Calculations with PBE+D3(BJ) in the unnamed plane-wave code are used to find the pressure that gives Sb2Te2S (R3m) a lattice parameter a of 4.0839 Å, with a tolerance of 0.0060 Å. Runs are available at 0, 1.5, 3 and 6 GPa and at no intermediate or further settings.

The first calculation is done at 0 GPa and gives 4.1466 Å.

The result so far is too high. Since pressure usually shortens the lattice parameters, the next run used 3 GPa, which gave 4.0818 Å.

Since this is close enough to 4.0839 Å, the search is complete.